Finding the biaxial strain in the (0001) plane that gives Si9Sn7 (R3m) the wanted mean nearest-neighbour distance

At which biaxial strain in the (0001) plane does the mean nearest-neighbour distance of Si9Sn7 (R3m) reach 2.4948 Å, within 0.0020 Å? We answer this with SevenNet-l3i5 calculations in SevenNet. Runs are only possible at the following settings: -4.5, -3, -1.5 and 0 %.

The first run, at 0 %, gives 2.5254 Å. So far the value is too high. Since stretching a crystal usually moves its atoms apart, the next run moves to the side that this points to, with -3 %, and gives 2.5034 Å. From a linear estimate based on the last two runs, the target lies at about -4.2 %. Running at -4.5 %, the nearest available setting, yields 2.4943 Å. The result falls within the tolerance, which completes the search in three runs.